At what pressure does the volume per atom of ZnSiN2 (P3m1) reach 10.688 Å³, to within 0.020 Å³? This is answered with a series of PBE calculations in GPAW 26.7.0. No intermediate settings are available, as runs are limited to 0, 1.5, 3, 4.5 and 6 GPa.

The search begins with a run at 0 GPa. The result is 10.787 Å³.

Because pressure lowers the volume per atom and the current value is too high, the workflow selects 1.5 GPa as the next setting. It returns 10.693 Å³. This meets the target of 10.688 Å³ within the tolerance, which concludes the search.